Calculations with PBEsol in SIESTA are used to find the strain along [001] under uniaxial stress at which the volume per atom of TiSnS4 (I-4) equals 25.02 Å³ within 0.01 Å³. Runs are restricted to -3, -1.5, 0, +1.5 and +3 %, and the search is confined to these settings.

A first run at 0 % yields 24.93 Å³. That lies below the target. To find the direction, a second run is made at −1.5 %, and it gives 25.03 Å³. Since the result is within the tolerance, the search ends.